Films with (11-20) faces screened by ionisation energy

This search looked among 10 films with (11-20) faces for one with an ionisation energy of 4.692 eV, within 0.030 eV. Candidates were calculated one after another using PBEsol in Quantum ESPRESSO. Before the search, the band gap of each candidate was already known from earlier calculations:

| candidate | crystal structure | film | band gap (eV) |
|---|---|---|---|
| Pb5Se2S3(11-20) | R-3m | 4.2 Å | 1.7 |
| CdPb3S4(11-20) | R-3m | 4.1 Å | 2.0 |
| GeSe(11-20) | R3m | 3.9 Å | 1.0 |
| GePb4Te4Se(11-20) | R3m | 4.4 Å | 1.0 |
| CdPb4Te4S(11-20) | R3m | 6.6 Å | 0.2 |
| Al4GaAs2P3(11-20) | R3m | 7.9 Å | 1.1 |
| Cd2SnPb2S5(11-20) | R3m | 6.0 Å | 0.3 |
| InAlN2(11-20) | – | 8 Å, In at the surface | 1.0 |
| Hg5Se2S3(11-20) | R3m | 4.2 Å | 1.3 |
| Cd2PCl(11-20) | P3m1 | 6.5 Å | 1.2 |

For films with (11-20) faces, earlier results indicated that the ionisation energy is mostly higher where the band gap is larger. This was used to pick candidates.

CdPb3S4(11-20) was taken as the first candidate. Its ionisation energy was 5.008 eV. The result was above the target, and the next candidate was chosen with a smaller band gap. This was Pb5Se2S3(11-20) (1.7 eV), which gave 4.825 eV. From the last two results, a straight line pointed to a band gap of about 1.5 eV. The remaining crystal closest to this was Hg5Se2S3(11-20), with 1.3 eV. Its result was 5.391 eV. Contrary to the rule of thumb, Hg5Se2S3(11-20) took the value further from the target. The band gap alone did not decide the outcome, and the search went on. To bring the value down, a smaller band gap was needed. CdPb4Te4S(11-20), with a band gap of 0.2 eV, came next and gave 4.533 eV. The straight line through the two latest results met the target at a band gap of about 0.4 eV, and Cd2SnPb2S5(11-20), at 0.3 eV, was the nearest candidate left. It gave 4.709 eV. The value was within the tolerance, so this crystal was taken as the result of the search.